This memo tracks a search through 9 crystals that contain lithium for a band gap of 0.7 eV, within 0.1 eV. Each candidate is run separately with MS-B86bl in VASP 6.6.1.

For each candidate, the mean nearest-neighbour distance from earlier calculations is listed below.

```
candidate  structure  mean nearest-neighbour distance (Å)
LiInSe2     I4_1/amd                                 2.71
LiAlS2         I-42d                                 2.32
LiNbO3           R3c                                 1.92
LiNbS3           R3c                                 2.35
LiAlSe2        I-42d                                 2.46
LiSbSe2     I4_1/amd                                 2.83
LiNbSe3          R3c                                 2.48
LiAlO2         I-42d                                 1.84
LiAlTe2        I-42d                                 2.69
```

Among crystals that contain lithium, those with a larger mean nearest-neighbour distance mostly have a smaller band gap, judging by earlier results. That shapes which candidate we try. We start with LiNbSe3. Its band gap is 0.9 eV. The result is above target, so a larger mean nearest-neighbour distance is called for. LiAlTe2 has 2.69 Å and comes out at 2.8 eV. LiAlTe2 moved us further from the target, contrary to the rule of thumb. So mean nearest-neighbour distance alone does not decide it, and we continue. Since the value is too high, we try LiSbSe2, which has a larger mean nearest-neighbour distance of 2.83 Å. Result: 0.0 eV. A linear estimate from the last two points lands at about 2.79 Å for mean nearest-neighbour distance. The closest remaining candidate is LiInSe2 (2.71 Å), which gives 0.7 eV. This crystal fits the requirement, which wraps up the search after four runs.